The aim is to identify, among 10 point defects in crystals that contain tantalum, one with a change in volume per atom of 1.85 % (within 0.20 %), calculating candidates one after another with PBE+D3(BJ) in VASP. Each candidate's distance to the site's neighbours has been obtained in earlier calculations. The values are summarised in the following table.

```
candidate	crystal structure	defect	mean distance to neighbours (Å)
TaVSe4	P-6m2	25% Sb, −0.8% biaxial strain in the (0001) plane	2.8338
TaSnSe4	P-3m1	25% Nb	2.6291
Ta2CS2	R-3m	P-doped, cell of 35 atoms	2.5127
TaWTeS3	P3m1	3.7% N	2.0427
ZrHf2TaSe8	P2/m	La-doped, cell of 24 atoms	2.8632
TaWS4	P-6m2	Cr-doped, +1% biaxial strain in the (0001) plane, cell of 24 atoms	2.3691
TaReW2Se8	Pmm2	V-doped, cell of 24 atoms	2.5014
Ta2PdBr3N3	Cm	Te-doped, cell of 27 atoms	2.8491
TaMoTe2Se2	Cm	Cl-doped, cell of 24 atoms	2.5158
TaNbTe2Se2	P-6m2	Sb-doped, cell of 24 atoms	2.8047
```

For point defects in crystals that contain tantalum, earlier results indicate that the change in volume per atom is mostly larger where the distance to the site's neighbours is larger. This relation was used to choose candidates. The search opens with Cl-doped TaMoTe2Se2, whose change in volume per atom comes out at 0.00 %. Below target. Next is Sb-doped TaNbTe2Se2, chosen for its larger distance to the site's neighbours (2.8047 Å), with the result 1.75 %. Because this result lies within the tolerance, this crystal is the one sought, identified after two runs.